## Matching a required effective hole mass within crystals that contain hydrogen

Of 13 crystals that contain hydrogen, which reaches an effective hole mass of 1.4 mₑ, within 0.1 mₑ? Calculations with PBEsol in the unnamed plane-wave code answer this, one candidate at a time.

For each candidate, the minimum direct gap from earlier calculations is:

```
candidate      structure  minimum direct gap (eV)
KLuMgH6             P3m1                     2.13
LiAsP3HO10            C2                     4.48
KH             rock salt                     3.25
KLuZnH6             P3m1                     1.38
NaH            rock salt                     4.52
Li2HCl              R-3m                     3.89
Ba8P4H2O          I4/mmm                     0.56
KZnInH6            P-6m2                     1.64
AlHO2               Pa-3                     5.42
Ba8As4H2O         I4/mmm                     0.56
NaLi3H8N4             C2                     2.72
Ba2ZnH6           I4/mmm                     2.39
Sr2CaGa3Ge3H3         R3                     0.57
```

For crystals that contain hydrogen, earlier results link a larger minimum direct gap to a larger effective hole mass in most cases. The choice follows this rule.

Sr2CaGa3Ge3H3 is calculated first and gives 0.2 mₑ.

The result lies below the target, so KH is tried next, as its minimum direct gap is larger (3.25 eV). It gives 1.1 mₑ.

Following a linear estimate, the target should lie at a minimum direct gap of about 4.14 eV. No remaining crystal is closer to this than Li2HCl, at 3.89 eV. Its result is 0.7 mₑ.

The result for Li2HCl moved away from the target, against the rule of thumb, so minimum direct gap is not all that counts. To bring the result up, NaH was tried, having a larger minimum direct gap of 4.52 eV. It gives 1.4 mₑ.

That is close enough to the target, and this crystal is the one looked for.